### NaIn2AgS4 (C2/m): finding the pressure that gives a wanted lattice parameter b

We looked for the pressure at which the lattice parameter b of NaIn2AgS4 (C2/m) comes to 3.719 Å, allowing a tolerance of 0.003 Å. Each run used PBEsol in GPAW. Calculations are available only at the following settings: 0, 1, 2 and 3 GPa.

Starting from 0 GPa, the first result is 3.766 Å. The value so far is too high. Since pressure usually shortens the lattice parameters, the next setting to try is 1 GPa, which gives 3.744 Å. A straight line through the last two runs reaches the target at about 2.1 GPa. The nearest available setting is 2 GPa, which gives 3.725 Å. Still short of the target, though in the right direction. A run further along, at 3 GPa, yields 3.709 Å. Here the available settings are simply too coarse. The target of 3.719 Å falls between neighbouring settings 2 GPa and 3 GPa, and neither result is within the tolerance. Interpolating in a straight line gives about 2.4 GPa. The closest actual result is 3.725 Å, for 2 GPa.